Using PBE in FLEUR MaX-R8.1, we go through 13 crystals of space group P6/mmm one at a time, looking for a degree of spin polarisation near the Fermi level of 17.20 % within 3.00 %.

For each candidate we already know the mean atomic mass, shown in the table below.

```
candidate  mean atomic mass (u)
ZrCo3P2                      55
PrHg2                       181
DyGa2                       101
LuNi5                        78
YCo5                         64
ScCo3P2                      47
ScNi5                        56
GdCo5                        75
ScFe5                        54
FeGe                         64
LaFe3Sn2                     91
LaFe3Si2                     60
HfCo3P2                      70
```

For crystals of space group P6/mmm, earlier results suggest a simple rule: a higher mean atomic mass mostly means a higher degree of spin polarisation near the Fermi level. We follow it here.

Our first calculation, for DyGa2, gives 91.83 %. Too high, so we move to a lower mean atomic mass and try ScCo3P2 (47 u), which gives 12.35 %. The last two results, joined by a straight line, suggest a mean atomic mass of about 50 u. Nearest among the rest is ScFe5 with 54 u, and it comes out at 13.56 %. That is too low, so next we take a crystal with a higher mean atomic mass: ScNi5, whose mean atomic mass is 56 u. It gives 17.68 %. This is the crystal we were looking for, found after four runs.